## Searching among indium-doped crystals that contain oxygen for a chosen change in volume per atom

Suppose we need a crystal with a change in volume per atom of 0.84 %, within 0.10 %, from a set of 10 indium-doped crystals that contain oxygen. Calculations with MACE-MPA-0 in MACE are done for one candidate after another. Earlier calculations provide the distance to the site's neighbours of each candidate, and we list these values here.

```
candidate	crystal structure	defect	mean distance to neighbours (Å)
Cr2CoO4	spinel	In-doped, cell of 28 atoms	2.06
MgZnSi2O6	R3	In-doped, cell of 40 atoms	2.13
Y2Si2O7	P2_1/m	In-doped, cell of 44 atoms	2.04
SnSiO4	Cmmm	In-doped, +1% biaxial strain in the (001) plane, cell of 24 atoms	2.11
HfSnO4	Cmmm	In-doped, +3% biaxial strain in the (001) plane, cell of 24 atoms	2.20
ZrNbO4	P-4m2	In-doped, −2.4% biaxial strain in the (001) plane, cell of 24 atoms	2.29
Zn2GeSnO6	R3	In-doped, cell of 40 atoms	2.10
TiSnPb2O6	P4mm	In-doped, cell of 40 atoms	2.24
MgZnO2	Cmmm	In-doped, +1.6% biaxial strain in the (001) plane, cell of 32 atoms	2.10
BiFeO3	R3c	In-doped, cell of 40 atoms	2.19
```

Earlier results help here. Among indium-doped crystals that contain oxygen, those whose distance to the site's neighbours is larger mostly have a change in volume per atom that is smaller, and this guides the choice.

For In-doped TiSnPb2O6, the first candidate, the result is -0.17 %.

That falls short, so a crystal with a smaller distance to the site's neighbours is next. For In-doped HfSnO4, with a distance to the site's neighbours of 2.20 Å, we find 0.87 %.

That settles the search: this crystal is the one that was looked for.